Here the task is to find, among 17 crystals that contain rubidium, a crystal with a Debye temperature of 409.9 K, within 10.0 K. The Debye temperature is calculated in SevenNet 0.13.0 with SevenNet-l3i5, candidate by candidate. The table below lists the mean nearest-neighbour distance of each candidate, taken from calculations made earlier.

```
candidate,mean nearest-neighbour distance (Å)
Rb2Hf2O5 (P4/mmm),2.239
CsRbClF (P4mm),2.960
CsRbGeF6 (P3m1),2.116
RbSrFe4As4 (C2/m),2.518
RbKNb2O6 (P4/mmm),2.206
CsRbHfCl6 (F-43m),2.751
RbSnF3 (cubic perovskite),2.566
RbKMg2F6 (Fm-3m),2.216
Rb3As5O9 (P31m),1.977
CsRbBr2 (P4/mmm),3.702
RbKCd2F6 (Fm-3m),2.429
Rb2Cd8As3P3 (P2/m),2.764
RbLaHf2S6 (P4/mmm),2.673
RbNiF3 (cubic perovskite),2.239
RbKIn2B2P4H2O18 (P1),1.577
RbKBr2 (P4/mmm),3.555
RbIn6Ni4 (P-6m2),2.689
```

Among crystals that contain rubidium, a larger mean nearest-neighbour distance has mostly gone together with a lower Debye temperature in earlier results, and the choice of candidates follows this trend.

1. First, RbIn6Ni4 is calculated. Its Debye temperature comes out as 185.8 K.
2. This is too low, so a crystal with a smaller mean nearest-neighbour distance comes next: Rb3As5O9, with a mean nearest-neighbour distance of 1.977 Å. It gives 155.6 K.
3. Contrary to the rule of thumb, the result for Rb3As5O9 moved away from the target. The mean nearest-neighbour distance does not settle the matter, so further candidates follow. To raise the value, a crystal with a smaller mean nearest-neighbour distance is needed. RbKIn2B2P4H2O18, with 1.577 Å, gives 408.4 K.

It is thus the crystal that was looked for.